The search covers 16 crystals with the bcc structure, with the aim of finding a Fermi velocity of 4.9 ×10⁵ m/s (tolerance 0.4 ×10⁵ m/s). Candidates were calculated one after another with optB86b-vdW in VASP 6.6.1. Earlier calculations give the following values of the mean nearest-neighbour distance for the candidates.

| candidate | mean nearest-neighbour distance (Å) |
|---|---|
| Au | 2.833 |
| Ag | 2.819 |
| Ni | 2.404 |
| Co | 2.406 |
| Ti | 2.791 |
| Mo | 2.724 |
| Ru | 2.629 |
| Pb | 3.419 |
| Ta | 2.856 |
| Hf | 3.037 |
| Fe | 2.428 |
| In | 3.265 |
| Pd | 2.692 |
| Na | 3.619 |
| W | 2.739 |
| Ba | 4.232 |

Among crystals with the bcc structure, a larger mean nearest-neighbour distance has mostly gone with a higher Fermi velocity in earlier results, and the selection was made accordingly. The search starts with Mo, which gives 7.8 ×10⁵ m/s. This is above the target, so a crystal with a smaller mean nearest-neighbour distance was chosen next: Ni, whose mean nearest-neighbour distance is 2.404 Å. It gives 2.7 ×10⁵ m/s. The linear estimate from the last two results is a mean nearest-neighbour distance of about 2.542 Å. The closest remaining candidate is Ru, with 2.629 Å, and it yields 3.7 ×10⁵ m/s. Since the value falls short of the target, Pd was taken next because of its larger mean nearest-neighbour distance of 2.692 Å. The result is 4.7 ×10⁵ m/s. With this result within the tolerance, the search is complete. It required four runs.